## Crystals of space group P-4m2: looking for a chosen maximum zone-centre phonon frequency without LO shift

Among 9 crystals of space group P-4m2 I want to find one with a maximum zone-centre phonon frequency without LO shift of 279.97 cm⁻¹, within 20.00 cm⁻¹. The maximum zone-centre phonon frequency without LO shift is computed with PBE in VASP 6.6.1 for one candidate after another. From earlier calculations I already know the volume per atom of each candidate:

```
candidate,volume per atom (Å³)
Al2BiAs,28.024
Al4Sb3As,28.485
Rb3K3Au2O2,32.831
Be2TeS,18.405
Zr2HfSnO8,11.611
GaBAs2,18.480
MgZnTe2,31.961
Pb2TeS,42.299
AgInTe2,35.020
```

Among crystals of space group P-4m2, a larger volume per atom has mostly gone with a lower maximum zone-centre phonon frequency without LO shift in earlier results, so I let that steer the search.

I start with Pb2TeS, whose maximum zone-centre phonon frequency without LO shift comes out at 176.34 cm⁻¹. The result is too low. The next candidate should have a smaller volume per atom, so I take Rb3K3Au2O2, with 32.831 Å³, and obtain 274.03 cm⁻¹. That meets the target 279.97 cm⁻¹ within the tolerance, so the search ends with this crystal.